# Choosing the pressure to tune the lattice parameter c of HfSn3O8 (Cmmm)

Question: which pressure gives HfSn3O8 (Cmmm) a lattice parameter c of 3.5301 Å, to within 0.0009 Å? Runs with VASP at the r2SCAN level settle it. We can run at 0, 1.5, 3 and 4.5 GPa and at no other setting.

First result: 3.5480 Å, at 0 GPa. With the value too high and given that pressure usually shortens the lattice parameters, the search continues at 1.5 GPa: 3.5422 Å. A linear estimate from the last two runs puts the target at about 4.6 GPa, so we run the closest setting, 4.5 GPa, and get 3.5299 Å. That meets the target: 4.5 GPa gives 3.5299 Å, after three runs.

The runs described above, in sequence:

| pressure (GPa) | c (Å) |
|---|---|
| 0 | 3.5480 |
| 1.5 | 3.5422 |
| 4.5 | 3.5299 |